The film height of SnBiSbTe4 (single layer) was to be brought to 11.231 Å, within 0.030 Å, by choice of the biaxial strain in its plane. The runs used PET-OMAD-S in UPET 0.3.1. Only the settings -1.5, 0, +1.5 and +3 % were available for the runs.

At 0 %, the first run gave 11.034 Å.
Too low so far. One run alone could not show the direction, and a second was made at +1.5 %, with 10.828 Å.
A linear estimate from the last two runs put the target at about -1.4 %. The run was made at -1.5 %, the nearest available, and gave 11.240 Å.
This was within the tolerance, and the search ended after three runs.

All runs described above are listed below in the order in which they were made.

```
strain (%)	height (Å)
0	11.034
1.5	10.828
-1.5	11.240
```